At which biaxial strain in the (0001) plane does the mean nearest-neighbour distance of Co3NiGe4 (R3) come to 2.3656 Å, within 0.0004 Å? The question is addressed by calculations with PET-OMAD-S, carried out in UPET. Because the runs were restricted to -1.6, -0.8, 0, +0.8 and +1.6 %, intermediate settings are not considered here.

A first calculation is made at 0 % and gives 2.3611 Å. It is known that stretching a crystal usually moves its atoms apart. With the current value too low, the search therefore continues at +0.8 %, where the result is 2.3657 Å. The result is close enough to the target value of 2.3656 Å, so the search ends after two runs.